**Shear strain between [110] and [001] required for a given mean nearest-neighbour distance of Sc3PbB (Pm-3m)**

Calculations with r2SCAN in the unnamed code are used to find the shear strain between [110] and [001] that gives Sc3PbB (Pm-3m) a mean nearest-neighbour distance of 2.5203 Å, with a tolerance of 0.0007 Å. Runs are available at 0, +1.5, +3 and +4.5 % and at no intermediate or further settings.

Starting at +4.5 %, the calculated value is 2.5188 Å. With the first run at the edge of the range giving too low a value, the search could only move in one direction. +1.5 % was therefore used next and gave 2.5255 Å.

The target lies between the results at +1.5 % and +4.5 %, so the next run is at +3 %, between them. It gives 2.5221 Å. The target of 2.5203 Å lies between the results for +3 % and +4.5 %, which are neighbouring settings, but neither result is within the tolerance. The closest is +4.5 %, with 2.5188 Å. A straight line between the two results reaches the target at about +3.8 %.